Here we search 8 crystals that contain magnesium for an effective hole mass of 0.57 mₑ, allowing 0.03 mₑ either way. Every calculation is a vdW-DF-cx run in SIESTA, made for one candidate before moving on. It should be borne in mind that the atomic positions and cell shapes come from a prior relaxation with PBEsol. We begin with the band gap of each candidate, known from previous calculations and set out below.

\begin{tabular}{lrr}
\hline
candidate & structure & band gap (eV) \\
\hline
Mg5TeS4 & I-4m2 & 1.79 \\
MgZn2CdO4 & Amm2 & 0.79 \\
CsMgBr3 & P6\_3/mmc & 4.39 \\
MgTaNbO6 & P-42\_1m & 2.33 \\
Mg2SiSnN4 & I-4 & 2.27 \\
MgZnSe2 & P6\_3mc & 1.87 \\
Mg8Se3S5 & P3m1 & 2.85 \\
MgZn2CdS4 & R3m & 1.84 \\
\hline
\end{tabular}

Earlier results for crystals that contain magnesium show that those with a larger band gap mostly have a larger effective hole mass. We use this to guide the choice. We begin with MgTaNbO6, and its effective hole mass is found to be 1.90 mₑ. To bring the value down, we move to Mg5TeS4, whose band gap of 1.79 eV is smaller. Its result is 0.62 mₑ. Too high, so a smaller band gap is wanted. We take MgZn2CdO4 (0.79 eV), which yields 0.53 mₑ. After three runs, the position is as follows. The search rule and the values already obtained place the wanted band gap between 0.79 eV and 1.79 eV, yet no remaining candidate lies within those limits. The nearest we came was MgZn2CdO4, with 0.53 mₑ.